Question: at which biaxial strain in the (11-20) plane does the volume per atom of Ir (hcp) reach 14.98 Å³, within 0.04 Å³? We answer this with r2SCAN calculations in the unnamed plane-wave code. Runs are only possible at 0, +1.2, +2.4 and +3.6 %.

The first run, at 0 %, gives 14.27 Å³. So far the result is too low. From physics, stretching a crystal usually gives it more volume. The next setting is chosen on the side this points to. +2.4 % gives 14.73 Å³.

A straight line through the last two points hits the target near +3.7 %. Running at +3.6 %, the closest setting, gives 14.98 Å³. This value is close enough to the target of 14.98 Å³. The search took three runs.